To identify which of 12 crystals of space group Cmcm has a density of 6.57 g/cm³ within 0.20 g/cm³, we calculate the candidates one at a time with PBEsol in the unnamed plane-wave code. Each candidate's mean atomic mass, known in advance, appears in the table below.

| candidate | mean atomic mass (u) |
|---|---|
| Ca2AuN | 73 |
| InAg2 | 110 |
| Ti2Nb | 63 |
| Al2Ru | 52 |
| TiNi | 53 |
| VSi2 | 36 |
| ZrAl | 59 |
| VGa | 60 |
| Cs2PbSe3 | 118 |
| Al4O5 | 21 |
| CoCu3 | 62 |
| NbSi2 | 50 |

We rely on earlier results for crystals of space group Cmcm, in which a higher mean atomic mass mostly accompanies a higher density, to select among the candidates.

We start with CoCu3, whose density comes out at 9.31 g/cm³. Being above the target, this points to a crystal with a lower mean atomic mass, and VSi2, at 36 u, yields 4.66 g/cm³. A linear estimate from the last two points suggests a mean atomic mass near 47 u. The closest remaining candidate is NbSi2, at 50 u, giving 5.59 g/cm³. To bring the value up, we select VGa, whose mean atomic mass of 60 u is higher, and obtain 7.30 g/cm³. To bring the value down, we select Al2Ru, whose mean atomic mass of 52 u is lower, and obtain 6.26 g/cm³. The straight line through the last two results meets the target at a mean atomic mass of about 54 u, so TiNi, with 53 u, comes next. It gives 6.66 g/cm³. This crystal is the one sought, and the search ends.